Finding the share of Si replaced by Sn at which Si (diamond) reaches a target lattice parameter a

Here is how I found the share of Si replaced by Sn at which Si (diamond) has a lattice parameter a of 6.344 Å, to within 0.060 Å. All runs were done with PBE in VASP 6.6.1. Bear in mind that the calculations can be set up at 0, 12.5, 50, 75 and 100 % and at no other settings.

At 50 %, the first calculation came out at 6.069 Å.

Since the result was too low and one point alone gives no direction, I added a run at 75 %, which came out at 6.358 Å.

Since this lies within the tolerance, the search was complete after two runs.

Interpolating between the runs, exactly 6.344 Å would be reached at about 73.8 %.